To find the pressure that brings the change in volume per atom of AgBiO2 (P4mm) to −6.30 % (tolerance 0.30 %), we ran a series of PBEsol calculations in Quantum ESPRESSO 7.5. Within this study, runs can be made at 1.5, 3, 4.5 and 6 GPa and at no other setting.

Starting from 6 GPa, we obtain −7.80 %. 4.5 GPa was tried next, because the first run, made at the end of the range of settings, gave a value that was too low and left candidates on one side only. It gave −6.30 %. This lies within the tolerance, and the search for −6.30 % ended after two runs.